## Finding a crystal with a chosen density among crystals of space group Pm

The task is to find a crystal among 8 crystals of space group Pm whose density is 5.63 g/cm³. A deviation of 0.10 g/cm³ is allowed. We calculate one candidate after another with PBE+D3(BJ) in VASP.

The following table gives the known mean atomic mass of every candidate.

```
candidate      mean atomic mass (u)
ScNbP2I2                       75.6
Bi2Sb2Te2Se3S                 118.6
ZrHfSe6                        92.9
Pt3SnSe7S                     107.4
W3MoTe2S6                      91.3
BiSb6AsSe12                    98.1
Ti2W2Se7S                      87.4
SnSeS                          76.6
```

The choice is guided by earlier results for crystals of space group Pm. In those, the mean atomic mass and the density mostly increase together. A higher mean atomic mass therefore points to a higher density.

1. We begin with W3MoTe2S6, which gives 7.86 g/cm³.
2. The last result is too high. We therefore try ScNbP2I2, whose mean atomic mass of 75.6 u is lower. This gives 4.69 g/cm³.
3. Draw a straight line through the last two points. It meets the target at a mean atomic mass of about 80.3 u. We take SnSeS, with 76.6 u, which gives 5.28 g/cm³.
4. Too low. We move to a higher mean atomic mass and choose Ti2W2Se7S (87.4 u). The result is 7.21 g/cm³.

The search ends here without a match. Based on the results so far and the rule that guided the search, the wanted crystal should have a mean atomic mass between 76.6 u and 87.4 u. None of the untried candidates has a mean atomic mass in that range. The closest result was that of SnSeS, with 5.28 g/cm³. The search took four runs in total.